### How the biaxial strain in the (001) plane sets the volume per atom of Co3NiSi8 (I4/mmm)

For Co3NiSi8 (I4/mmm), we look for the biaxial strain in the (001) plane that brings the volume per atom to 12.952 Å³, allowing a tolerance of 0.020 Å³. Each run is a PET-OMat-S calculation in UPET 0.3.1. Calculations can be run only at the settings -2, -1, 0, +1 and +2 %.

At +2 %, the first calculation yields 13.101 Å³. We know that stretching a crystal usually gives it more volume. With the current value too high, this points to 0 % as the next setting, and the run there gives 12.840 Å³. By a linear estimate through the last two runs, the target lies near +0.9 %. The run at +1 %, the nearest available setting, gives 12.959 Å³. This is within the tolerance, so the search ends here.